We searched among 10 films with (100) faces for one with an ionisation energy of 8.0 eV, within 0.1 eV, calculating the ionisation energy with PBE in GPAW for one candidate at a time.

Values of the mean nearest-neighbour distance for all candidates are available from earlier calculations and are listed below.

| candidate | crystal structure | film | mean nearest-neighbour distance (Å) |
|---|---|---|---|
| In3AsP2(100) | I-4m2 | 6.4 Å | 2.5835 |
| Sn2SeS(100) | Pmn2_1 | 8.2 Å | 2.6324 |
| SnO2(100) | rutile | 9.6 Å | 2.0513 |
| Ga2AsP(100) | Pmn2_1 | 5.9 Å | 2.4103 |
| SiO2(100) | – | 8 Å, O at the surface | 1.6381 |
| Al2B3As5(100) | C2 | 16.5 Å | 2.1833 |
| Al4GaAs5(100) | Imm2 | 4.1 Å | 2.4194 |
| BaLi2Si(100) | Pmmn | 9.3 Å | 2.7830 |
| AlGa2As3(100) | Imm2 | 8.1 Å | 2.4714 |
| CdSO4(100) | Pmn2_1 | 9.9 Å | 1.6228 |

Among films with (100) faces, earlier results indicate that a larger mean nearest-neighbour distance is mostly accompanied by a lower ionisation energy. This relation was used to select the next candidate.

We began with Sn2SeS(100), for which the calculation yields 5.1 eV.

The value falls short of the target, and we therefore selected SnO2(100), whose mean nearest-neighbour distance of 2.0513 Å is smaller. Its calculation gives 8.0 eV.

With agreement within the tolerance, this crystal is the one sought, found after two runs.